The strain normal to the plane of AlGaB2N4 (Cm) was calculated with VASP at the PBEsol level for several values of the biaxial strain in the (001) plane, until a value of -1.248 % was reached within 0.100 %. No runs are possible at settings other than -2.4, -1.2, +1.2 and +2.4 %.

A first run at -1.2 % gave 0.628 %. The value obtained so far was too high. Since a crystal that is stretched in a plane usually gets thinner across it, the search moved to +2.4 %, which gave -1.272 %.

The deviation from the target of -1.248 % is smaller than the tolerance, and the search was stopped at this point. Exactly -1.248 % would be reached at approximately +2.35 %, as estimated by interpolation between the runs.